Finding a wanted effective electron mass among crystals that contain mercury

The aim is to find, among 12 crystals that contain mercury, a crystal whose effective electron mass is 0.138 mₑ within 0.004 mₑ. We use HSE06 in VASP and calculate one candidate at a time. Earlier calculations give the band gap for every candidate, as listed here.

| candidate | band gap (eV) |
|---|---|
| InHgPSe (R3m) | 0.63 |
| MgBeHg2Te4 (P3m1) | 0.99 |
| Au2HgSiTe3S (Cm) | 0.84 |
| KLiHgTe2 (I-4m2) | 1.34 |
| AlCuHg2Se4 (I-4) | 0.87 |
| MgHg2Te3 (P3m1) | 0.59 |
| Cu2HgSnSe3S (Cm) | 0.52 |
| ZnHgSeS (P3m1) | 1.23 |
| Ag2HgSiTe3Se (Cm) | 0.87 |
| Ag2HgSiTe3S (Cm) | 1.12 |
| CdHg2Se3 (Cmc2_1) | 0.46 |
| GaAgHg2S4 (I-42m) | 1.22 |

Among crystals that contain mercury, a larger band gap has in earlier results mostly gone with a larger effective electron mass, and we use this to pick the next candidate. First we calculate Cu2HgSnSe3S and obtain 0.069 mₑ. Since the value is too low, we move to MgBeHg2Te4, which has a larger band gap (0.99 eV). The result is 0.092 mₑ. The result is below the target. Next is ZnHgSeS, with a larger band gap of 1.23 eV, which gives 0.103 mₑ. That falls short. A crystal with a larger band gap is next, namely KLiHgTe2 at 1.34 eV, giving 0.140 mₑ. The search ends here, since this crystal is the one sought.